The aim was to find, among 14 crystals of space group R3m, a crystal with an elastic constant C44 of 23.8 GPa within 0.7 GPa. Calculations used Stillinger-Weber in LAMMPS, one candidate after another.

The table below lists the mean nearest-neighbour distance of each candidate from earlier calculations.

| candidate | mean nearest-neighbour distance (Å) |
|---|---|
| Zn5Cd2Se7 | 2.47 |
| Zn3CdSeS3 | 2.40 |
| Cd2SeS | 2.55 |
| Zn3Cd2Te5 | 2.67 |
| Cd5TeS4 | 2.55 |
| HgCdSe2 | 2.62 |
| Cd3HgTe3Se | 2.73 |
| ZnS | 2.34 |
| ZnCd3Se3S | 2.49 |
| Zn3Cd2Se4S | 2.46 |
| Zn6HgTe7 | 2.65 |
| Zn5Cd2Te7 | 2.66 |
| Zn5Cd2SeS6 | 2.38 |
| Cd2Hg6Te6SeS | 2.68 |

Among crystals of space group R3m, a larger mean nearest-neighbour distance mostly goes with a lower elastic constant C44, according to earlier results. This trend guided the search.

The first candidate is Zn5Cd2SeS6. Its elastic constant C44 is 27.9 GPa.

The result exceeds the target. Zn5Cd2Se7, with its larger mean nearest-neighbour distance of 2.47 Å, gives 24.1 GPa.

It is therefore the crystal we were looking for. The search took two runs.